# Finding the thickness of a film with (100) faces that gives GaAlN2 (P-4m2) a chosen electron affinity

Below, the thickness of a film with (100) faces is varied for GaAlN2 (P-4m2) until its electron affinity lies within 0.02 eV of 3.63 eV. The calculations were done in CP2K with PBE+D3(BJ). The crystal structures were relaxed beforehand with a different method, r2SCAN. Calculations are available only at the following settings: 4.7, 7.9, 11 and 14.1 Å.

The search begins with a run at 11 Å. The result is 3.55 eV. Too low. Since one point says nothing about the direction, we make a second run at 14.1 Å, which gives 3.50 eV. The value moved in the wrong direction. A run on the other side, at 7.9 Å, gives 3.64 eV. Since this is within the tolerance, the search is complete.